**Finding the biaxial strain in the (100) plane that brings Si2GeSnO8 (Cmm2) to a chosen band gap**

To find where the band gap of Si2GeSnO8 (Cmm2) comes to 2.282 eV, within 0.030 eV, we vary the biaxial strain in the (100) plane and calculate each setting with PBEsol+D3 in SIESTA 5.4.2. We take the structures as relaxed with PBEsol and do not relax them again. Only the settings -1.6, -0.8, 0, +0.8 and +1.6 % are available for calculation.

Starting at 0 %, we get 2.188 eV. Too low. To find the direction, we add a run at +0.8 % and obtain 2.023 eV. Fitting a straight line to the last two runs, we expect the target at about -0.46 %. The run at -0.8 %, the nearest setting, returns 2.350 eV. Between -0.8 % and 0 %, which are adjacent settings, the result passes through 2.282 eV somewhere, but neither setting lands close enough. -0.8 % gets nearest, at 2.350 eV. A straight-line estimate places the crossing at about -0.46 %.